The task is to find the strain along [0001] under uniaxial stress at which SiGe3 (P-6m2) has a density of 4.70 g/cm³, within 0.01 g/cm³. I use PET-OMAD-S in UPET 0.3.1 for the calculations. Runs are available at -2, -1, 0, +1 and +2 % and at no other setting.

Starting at 0 %, I obtain 4.64 g/cm³.
The value so far is too low. Since stretching a crystal usually lowers its density, I know which side to search on, and I try −2 % next. It gives 4.70 g/cm³.
The result lies within the tolerance, so I am done after two runs.